The volume per atom of YNi2B2C (I4/mmm) should come to 10.696 Å³, within 0.040 Å³. The question is which biaxial strain in the (110) plane achieves this, and PBEsol calculations in VASP settle it. The calculations could be run only at -1.5, 0, +1.5 and +3 %.

We start at 0 %. The result is 10.557 Å³. The result is too low. Basic physics says that stretching a crystal usually gives it more volume. This makes +1.5 % the sensible next setting. It returns 10.778 Å³. Here the search comes up empty. The target of 10.696 Å³ falls between the results of the neighbouring settings 0 % and +1.5 %. Neither one is close enough. +1.5 % comes nearest, with 10.778 Å³. Interpolating in a straight line suggests the target would be reached at about +0.9 %.